The question is which of 10 crystals that contain aluminium has an effective electron mass within 0.04 mₑ of 0.28 mₑ. PBEsol calculations in VASP 6.6.1 are done for one candidate at a time.

Values of the minimum direct gap from earlier calculations are available for the candidates and are summarised below.

```json
[
  {"candidate": "CaZrAl2O6 (P4/mmm)", "minimum direct gap (eV)": 2.4},
  {"candidate": "ScAlO3 (I4/mcm)", "minimum direct gap (eV)": 2.7},
  {"candidate": "LiZr2AlO6 (Pmm2)", "minimum direct gap (eV)": 2.4},
  {"candidate": "AlP (wurtzite)", "minimum direct gap (eV)": 2.3},
  {"candidate": "Al5InSb4As2 (Cm)", "minimum direct gap (eV)": 0.5},
  {"candidate": "AlGa3TlP5 (R3m)", "minimum direct gap (eV)": 0.6},
  {"candidate": "ZrAl2PbO6 (R32)", "minimum direct gap (eV)": 2.8},
  {"candidate": "ScAl2InO6 (Imm2)", "minimum direct gap (eV)": 2.4},
  {"candidate": "Sc4AlBN6 (P3m1)", "minimum direct gap (eV)": 2.2},
  {"candidate": "ScZn4AlO7 (P6_3/mmc)", "minimum direct gap (eV)": 1.8}
]
```

Earlier results for crystals that contain aluminium show that those with a larger minimum direct gap mostly have a larger effective electron mass. This was used to guide the choice.

ZrAl2PbO6 is calculated first. Its effective electron mass is 1.29 mₑ.

Too high a value calls for a smaller minimum direct gap. The next candidate, AlGa3TlP5 with 0.6 eV, gives 0.09 mₑ.

The value is below the target, and ScZn4AlO7, with a larger minimum direct gap of 1.8 eV, is tried next. It gives 0.28 mₑ.

The search ends here, as this crystal fits the target. In total, three runs were made.